The search covered 15 crystals that contain boron, and the aim was a maximum zone-centre phonon frequency without LO shift of 1617 cm⁻¹, within 30 cm⁻¹. The maximum zone-centre phonon frequency without LO shift was obtained for each candidate in turn with PET-OMat-S in UPET. The table below lists the mean atomic mass of the candidates, which was known before the search began.

| candidate | structure | mean atomic mass (u) |
|---|---|---|
| YInB2N4 | Cm | 35.17 |
| Fe5SnB2 | I4/mcm | 52.44 |
| Ga4B3Sb7 | R3m | 83.12 |
| YInBN3 | I4mm | 42.76 |
| Ca2VBO6 | R3 | 23.79 |
| CrAlB3 | Cm | 22.28 |
| CoPd3B4 | Pm | 52.68 |
| Fe3B | Cmcm | 44.59 |
| Na4BN2Cl | P4/mmm | 20.78 |
| CrMoB8 | C2/m | 23.44 |
| GaBSbAs | Pmm2 | 69.30 |
| MnCoNi2B2 | Cm | 42.15 |
| BaZn2B2 | I4/mmm | 57.94 |
| Fe2CoPdB2 | Pma2 | 49.78 |
| In3BBiAs3 | Amm2 | 98.63 |

In choosing among the candidates, use was made of earlier results for crystals that contain boron: those with a higher mean atomic mass had mostly shown a lower maximum zone-centre phonon frequency without LO shift.

The first crystal calculated was CrMoB8. Its maximum zone-centre phonon frequency without LO shift came out at 865 cm⁻¹. The result fell short of the target, and a candidate with a lower mean atomic mass was chosen, Na4BN2Cl at 20.78 u. This gave 1604 cm⁻¹. With this, the crystal in question had been found, and the search concluded.